## Crystals that contain titanium: which one has the wanted formation energy

The question is which of 12 crystals that contain titanium has a formation energy of -0.565 eV/atom, within 0.060 eV/atom. The formation energy is calculated with PET-MAD-S 1.6 in UPET, one candidate at a time. The table below lists the mean nearest-neighbour distance of each candidate. These values come from earlier calculations.

<table>
<tr><th>candidate</th><th>structure</th><th>mean nearest-neighbour distance (Å)</th></tr>
<tr><td>HfTiGe2</td><td>Cmmm</td><td>2.644</td></tr>
<tr><td>HfTi2CN2</td><td>Imm2</td><td>2.150</td></tr>
<tr><td>TiRuMo2N2</td><td>Imm2</td><td>2.089</td></tr>
<tr><td>TiAl2</td><td>Cmmm</td><td>2.725</td></tr>
<tr><td>KTiTlF6</td><td>P3m1</td><td>2.091</td></tr>
<tr><td>ZrTiS4</td><td>Pc</td><td>2.454</td></tr>
<tr><td>Ti2Ta3C5</td><td>I4/mmm</td><td>2.171</td></tr>
<tr><td>TiVC2</td><td>R-3m</td><td>2.109</td></tr>
<tr><td>ZrHfTi2N4</td><td>R-3m</td><td>2.183</td></tr>
<tr><td>TiGaAgRu</td><td>I-4m2</td><td>2.664</td></tr>
<tr><td>HfTiSi4</td><td>Amm2</td><td>2.518</td></tr>
<tr><td>HfTiCN</td><td>P3m1</td><td>2.199</td></tr>
</table>

The choice of candidate relies on earlier results for crystals that contain titanium. In those results, the formation energy is mostly higher where the mean nearest-neighbour distance is larger.

The search starts with TiGaAgRu. The result is -0.243 eV/atom. The value is too high. The next crystal, HfTiSi4, has a smaller mean nearest-neighbour distance of 2.518 Å. The result is -0.545 eV/atom. The search is complete after two runs. This crystal meets the target.